The density of crystals that contain tellurium and the search for a wanted value

Among 9 crystals that contain tellurium, the task is to identify a crystal whose density equals 4.8 g/cm³ within 0.1 g/cm³. Each candidate in turn is calculated with PBE in the unnamed code.

The following table gives the mean atomic mass of each candidate, which is known beforehand.

| candidate | mean atomic mass (u) |
|---|---|
| Tl2Cu2GeTe (P-3m1) | 123 |
| Au2TeS3 (I4/mmm) | 103 |
| Be3Cd2Te (I4/mmm) | 63 |
| Be3Te2S (Cmc2_1) | 52 |
| TaBiTe4 (Cmmm) | 150 |
| Be7Te (P-62m) | 24 |
| ZnBe3Te4 (P-43m) | 75 |
| HgTe (Imm2) | 164 |
| Hf4Te (P6/mmm) | 168 |

Earlier results suggest a useful rule for crystals that contain tellurium: where the mean atomic mass is higher, the density is mostly higher as well. The search followed this rule in choosing candidates. The first candidate is Tl2Cu2GeTe, and its density comes out as 7.8 g/cm³. Since the result lies above the target, the next candidate should have a lower mean atomic mass. This is Be7Te, with 24 u, and its calculation gives 3.2 g/cm³. By a linear estimate from the last two runs, the target lies at a mean atomic mass of about 58 u. The calculation for the nearest remaining candidate, Be3Cd2Te with 63 u, gives 5.1 g/cm³. A linear estimate from the two most recent results places the target near a mean atomic mass of 57 u. Among the crystals left, Be3Te2S, with 52 u, is closest and yields 4.4 g/cm³. After four runs, the search stops here. The mean atomic mass of the wanted crystal should lie between 52 u and 63 u, as follows from the results gathered so far and from the rule used to guide the search. No untried candidate has a mean atomic mass in this range, and the nearest value found was 5.1 g/cm³ for Be3Cd2Te.